Search over biaxial strain in the (0001) plane for the target band gap of Ga3InSe4 (P3m1)

The task is to determine the biaxial strain in the (0001) plane that brings the band gap of Ga3InSe4 (P3m1) to 1.34 eV within 0.02 eV. All runs use r2SCAN in VASP 6.6.1. Before these calculations, all structures had been relaxed with PBE+D3(BJ). The accessible settings are limited to -1.5, -1, -0.5 and 0 %.

Run 1 at 0 %: 0.98 eV. Result of the first run, made at an extreme setting: too low. This leaves settings on one side only. −1 % is run next and gives 1.21 eV. Drawing a straight line through the last two points puts the target near −1.57 %. The run at −1.5 %, the closest available setting, gives 1.33 eV. The result meets the target of 1.34 eV within tolerance. The search ends after three runs.